The task is to find, among 15 crystals of four elements, one whose bulk modulus equals 158.2 GPa within 5.0 GPa. Each candidate is calculated in turn with SevenNet at the SevenNet-0 level.

The volume per atom of each candidate is known from earlier calculations and is listed in the following table.

```
candidate	structure	volume per atom (Å³)
Li2TaNbSe6	R3	22.724
CdCuW2O8	P2	12.585
Zr2HfNbO8	P-4m2	11.436
ZrHfAl4C5	R3m	12.049
ZnCrGaFe	P4mm	12.884
AlGaIn2S6	Cm	21.922
Nb2Al5Cu2Rh5	P4mm	14.053
Ti2TaPd3Si3	Amm2	15.072
Al3Ga2BAs6	P31m	21.786
HfSi2GeO8	Pm	9.545
SrCaSn2O6	P4/mmm	13.671
MgPbB4C4	P2/m	11.596
AlGa2InO6	Cm	11.468
Sr2TiPbO6	P4mm	14.482
ScAl2RuO6	R3	9.915
```

The choice is guided by earlier results for crystals of four elements, in which the bulk modulus is mostly lower where the volume per atom is larger.

The search is begun with SrCaSn2O6, for which 142.8 GPa is obtained.

Too low a value calls for a smaller volume per atom, and CdCuW2O8, with 12.585 Å³, is calculated next, yielding 80.1 GPa.

For CdCuW2O8, the rule of thumb fails, as the result departs from the target. Other factors besides the volume per atom must play a part, and the search proceeds. As the value lies below the target, HfSi2GeO8 is selected, having a smaller volume per atom of 9.545 Å³. It gives 247.4 GPa.

By a straight line through the last two points, the target lies near a volume per atom of 11.166 Å³. Zr2HfNbO8, with 11.436 Å³, comes closest and gives 158.3 GPa.

The target, 158.2 GPa, is met by this crystal, which is therefore the one sought.